# Locating a target value of ionisation energy among films with (001) faces

Which of 11 films with (001) faces has an ionisation energy of 4.0 eV within 0.1 eV? To answer this, candidates were calculated one after another using revTPSS as implemented in VASP 6.6.1. Prior to these calculations, the geometries were optimised with PBEsol. Earlier calculations provide the band gap for every candidate. These values are collected in the following table.

```
candidate         crystal structure                    film  band gap (eV)
ZrHfO4(001)                  P2_1/c                   5.4 Å            3.8
Ta3In3Se4O8(001)                  –  8 Å, Se at the surface            0.5
HfO2(001)                    rutile                   6.4 Å            4.4
LiCl(001)                 rock salt                   7.6 Å            6.1
Ba2HfO4(001)                 I4/mmm                  13.3 Å            3.0
MgO(001)                          –  8 Å, Mg at the surface            3.8
CaBr2(001)                     Pnnm                  10.8 Å            4.8
NaClO3(001)                  P2_1/m                   6.2 Å            5.7
Na3AlP2(001)                   Ibam                   9.0 Å            1.2
SnO2(001)                    rutile                   4.8 Å            0.7
CaF2(001)                      Pnma                  13.9 Å            6.8
```

Among films with (001) faces, a larger band gap has in earlier results mostly gone with a higher ionisation energy. The selection of candidates was guided accordingly.

1. For MgO(001), taken first, the result is 5.2 eV.
2. Being above the target, this result points to a smaller band gap. Na3AlP2(001), with 1.2 eV, was therefore calculated next and gives 4.0 eV.

This crystal meets the requirement, and no further candidates were examined.